Using PBEsol in the unnamed code, we searched for the thickness of a film with (100) faces at which the work function of NbPSe (Immm) equalled 4.88 eV within 0.02 eV. Calculations were limited to the settings 3.4, 5.1, 6.9 and 8.6 Å.

At 5.1 Å, the first calculation gave 4.55 eV.
The value was too low. Since one run could not tell us the direction, we tried 6.9 Å next and obtained 4.82 eV.
Since the last step had not gone far enough, we continued to 8.6 Å, which gave 4.88 eV.
This was within the tolerance of the target, and the search ended after three runs.